Among 9 crystals of four elements, we look for one with a band gap of 3.10 eV, to within 0.10 eV. Calculations use r2SCAN+rVV10 in the unnamed code, one candidate per run. The candidates and their mean nearest-neighbour distance, as found in earlier calculations, are these:

\begin{tabular}{lrr}
\hline
candidate & structure & mean nearest-neighbour distance (Å) \\
\hline
Sr2TiSnO6 & I4/m & 2.09 \\
In6SbAs2P3 & P31m & 2.59 \\
Hg2Pb2SeS3 & R3m & 2.65 \\
HfSiSn2O8 & P2 & 1.89 \\
HfTiSi2Ge2 & F222 & 2.62 \\
Sr2SiN2Cl2 & C2/m & 2.25 \\
Al3NiCuRh & Cmcm & 2.46 \\
Ta2CrRuN2 & P4mm & 2.10 \\
ZrTiPb2O6 & I4/m & 2.11 \\
\hline
\end{tabular}

For crystals of four elements, earlier results show that the band gap is mostly smaller where the mean nearest-neighbour distance is larger. We let this guide the search.

Candidate one: Al3NiCuRh. Result: 0.00 eV.

The result is below the target, which points to a crystal with a smaller mean nearest-neighbour distance. For HfSiSn2O8, with a mean nearest-neighbour distance of 1.89 Å, the value obtained is 3.28 eV.

The value is above the target. A larger mean nearest-neighbour distance is therefore sought, and Sr2TiSnO6 (2.09 Å) is calculated next, giving 3.65 eV.

The result for Sr2TiSnO6 moved away from the target, against the rule of thumb, so the mean nearest-neighbour distance is not all that counts. The search goes on. To bring the result down, the next candidate is Sr2SiN2Cl2, whose mean nearest-neighbour distance of 2.25 Å is larger. It gives 3.14 eV.

The value is within the tolerance, so the search ends with this crystal after four runs.